The aim was to identify, among 10 films with (100) faces, a crystal whose work function is 4.32 eV to within 0.07 eV, with each candidate calculated in turn by PBEsol in VASP 6.6.1. The mean nearest-neighbour distance of each candidate is known from earlier calculations and is listed in the following table.

| candidate | crystal structure | film | mean nearest-neighbour distance (Å) |
|---|---|---|---|
| CeRh2P2(100) | P4/nmm | 4.1 Å | 2.427 |
| MgCu2O3(100) | Pmmn | 6.0 Å | 1.879 |
| ZnCu2(100) | I4/mmm | 3.9 Å | 2.479 |
| TaVO4(100) | Cmmm | 6.6 Å | 1.878 |
| HfSi(100) | Pnma | 10.2 Å | 2.538 |
| Y3Ru(100) | Pnma | 3.6 Å | 2.799 |
| AgAuSn(100) | I4mm | 7.3 Å | 2.786 |
| HfWO4(100) | Cmmm | 6.8 Å | 1.942 |
| TiVO4(100) | Cmmm | 6.4 Å | 1.819 |
| WMo(100) | Cmmm | 7.8 Å | 2.642 |

Among films with (100) faces, a larger mean nearest-neighbour distance has mostly gone with a smaller work function in earlier results, and the choice of candidates is guided by this.

We began with Y3Ru(100), whose work function comes out as 2.85 eV. With the result below the target, we turned to HfWO4(100), whose mean nearest-neighbour distance of 1.942 Å is smaller, and found 4.47 eV. With the result above the target, we turned to CeRh2P2(100), whose mean nearest-neighbour distance of 2.427 Å is larger, and found 4.25 eV. As this value agrees with 4.32 eV within the tolerance, this is the crystal sought, and the search ends here.